Calculations with PET-OMat-S in UPET 0.3.1 were used to find which of 11 crystals that contain calcium has a mean nearest-neighbour distance of 2.1142 Å, within 0.0500 Å. We calculated one candidate at a time. The candidates and their known mean atomic mass are listed below.

```
candidate,mean atomic mass (u)
BaCaAsI (Pmm2),94.81
CaZrIr6Si4 (P6/mmm),116.41
RbKCa2F6 (Fm-3m),31.87
CaMgAsI (Pmm2),66.55
CaZrPN (R3m),44.07
CaTe (NiAs type),83.84
CaSc2NbO6 (R32),31.89
CaAl2Si2 (P4mm),30.04
CaHg (CsCl type),120.33
CaMgAgN (F-43m),46.57
CaGaSiH (P3m1),34.72
```

Among crystals that contain calcium, a higher mean atomic mass mostly goes with a larger mean nearest-neighbour distance, according to earlier results. We use this to guide the search.

The first calculation, for CaSc2NbO6, gave 2.0139 Å. Since the value was below the target, we chose a crystal with a higher mean atomic mass. The choice was CaZrPN, at 44.07 u, which gave 2.4674 Å. Drawing a straight line through the last two results gives a mean atomic mass of about 34.58 u for the target. We chose CaGaSiH, at 34.72 u, and obtained 2.0879 Å. It is therefore the crystal that was looked for. The search required three runs.